### Choice of biaxial strain in the (001) plane for a set volume per atom of Zr2Br3Cl5 (P1)

Which biaxial strain in the (001) plane gives Zr2Br3Cl5 (P1) a volume per atom of 28.92 Å³? The tolerance is 0.07 Å³. Runs with PBE+D3(BJ) in VASP settle this. Runs are available only at the following settings: -2, -1, 0, +1 and +2 %.

A first calculation at +1 % yields 29.94 Å³.

The value so far is too high. It is known that stretching a crystal usually gives it more volume. The next setting is chosen on the side this points to. That setting is -1 %. It gives 29.25 Å³.

A straight line through the last two runs reaches the target at about -2.0 %. The nearest available setting is -2 %. It gives 28.94 Å³.

The result matches the target of 28.92 Å³ within the tolerance. The search stops after three runs.